Biaxial strain in the (001) plane as a means of setting the longitudinal speed of sound of AlInAs2 (P-4m2)

We determine the biaxial strain in the (001) plane at which the longitudinal speed of sound of AlInAs2 (P-4m2) reaches 4.716 km/s to within 0.007 km/s, using PBEsol calculations performed with Quantum ESPRESSO. The set of settings at which runs were possible comprises 0, +0.75, +1.5 and +2.25 % and no others.

An initial calculation at 0 % yields 4.734 km/s. A result that is too high at the outermost setting leaves only one direction open. The subsequent run therefore used +1.5 %, for which the value was 4.665 km/s.

The target lies between the results at 0 % and +1.5 %, so the next run is made at +0.75 %, between them. It gives 4.701 km/s. With the target of 4.716 km/s falling between the results for 0 % and +0.75 %, and no further setting available between them, the search ends without a result inside the tolerance. The nearest value, 4.701 km/s, is obtained for +0.75 %. By linear interpolation, the target would correspond to approximately +0.41 %.